# Matching a set bulk modulus within crystals that contain niobium

This entry identifies which of 8 crystals that contain niobium has a bulk modulus of 177 GPa, within 2 GPa. It calculates the bulk modulus for one candidate at a time with PET-MAD-S 1.6 in UPET.

The following table gives the volume per atom of each candidate from earlier calculations.

| candidate | volume per atom (Å³) |
|---|---|
| ZrTiNb4Si12 (P2) | 14.7 |
| Ta2Nb2AsP3 (C2) | 16.3 |
| Ta3NbAs4P4 (Cm) | 17.0 |
| NbPF (Cmmm) | 16.3 |
| NbMoN2 (Pnnm) | 10.4 |
| Zr3Nb3Ga2 (Pmm2) | 19.0 |
| Zr2NbSiN2 (Cm) | 15.4 |
| Nb2WMo2 (C2/m) | 16.7 |

Earlier results for crystals that contain niobium show that those with a larger volume per atom mostly have a lower bulk modulus. This guides the choice of candidates.

The search starts with NbPF, whose bulk modulus comes out at 128 GPa. The result falls short of the target. The search moves to a smaller volume per atom and takes ZrTiNb4Si12 (14.7 Å³), which gives 151 GPa. Since the value lies below the target, the search picks NbMoN2, whose volume per atom of 10.4 Å³ is smaller. It gives 295 GPa. After three runs, the search stops with no crystal found. The results and the guiding rule give the wanted crystal a volume per atom between 10.4 Å³ and 14.7 Å³, yet none of the untried candidates lies there. ZrTiNb4Si12 comes closest, with 151 GPa.